Pressure and the density of ScGaN2 (P4/mmm)

The question addressed here is at which pressure the density of ScGaN2 (P4/mmm) comes to 5.89 g/cm³, allowing a deviation of 0.03 g/cm³. Calculations with PBEsol, run in GPAW 26.7.0, are used to answer it. Because runs are possible only at 0, 3, 6 and 12 GPa, any setting outside this list lies beyond what the data set can address.

The search begins at 0 GPa, where the result is 5.66 g/cm³. The value so far was too low, and since pressure raises the density, the search moved to 6 GPa, which gave 5.81 g/cm³. A straight line through the last two runs reaches the target at about 9.2 GPa. The nearest available setting is 12 GPa, and the run there gives 5.95 g/cm³. Between the neighbouring settings 6 GPa and 12 GPa the result passes the target of 5.89 g/cm³, but neither of them lands within the tolerance, and no setting satisfies the search. The nearest result belongs to 12 GPa, with 5.95 g/cm³. Interpolating linearly between the two gives an estimate of about 9.4 GPa.